For TaPb2BiO6 (P4/mmm), the pressure giving a volume per atom of 15.9 Å³ within 0.1 Å³ is sought by calculation (PBE, SIESTA). Runs can be set up at 0, 3, 6 and 9 GPa. Intermediate settings are not possible.

First run at 9 GPa: 14.8 Å³. The value is too low. Pressure lowers the volume per atom, so the search moves to 6 GPa, which gives 15.2 Å³. The last two runs, joined by a straight line, put the target near 0.7 GPa. At 0 GPa, the nearest setting, the result is 15.9 Å³. That meets the target 15.9 Å³ within tolerance. Search stopped after three runs.